The question here is at which biaxial strain in the (11-20) plane the strain normal to the plane of Al5Ga3As8 (P3m1) reaches 1.617 %, within 0.100 %. It is answered with PBE calculations in GPAW. Calculations for this entry are available only at -2.4, -1.2, +1.2 and +2.4 %.

A first calculation at +1.2 % returns -0.664 %. So far the result is too low. It is known that a crystal that is stretched in a plane usually gets thinner across it, so -2.4 % is the natural next step, and it gives 1.652 %. This result lies within the tolerance, and the search ends. Between the runs, the value should pass through exactly 1.617 % at about -2.35 %.